Here, PBEsol calculations in GPAW locate the biaxial strain in the (100) plane that gives WMoSi4 (P2) a volume per atom of 13.423 Å³ to within 0.020 Å³. Runs are possible at 0, +0.5, +1 and +1.5 % only.

Starting at 0 %, the calculation gives 13.312 Å³.

So far the result is too low, and stretching a crystal usually gives it more volume. The next run therefore uses +0.5 % and yields 13.413 Å³. With this result inside the tolerance, the search concludes after two runs.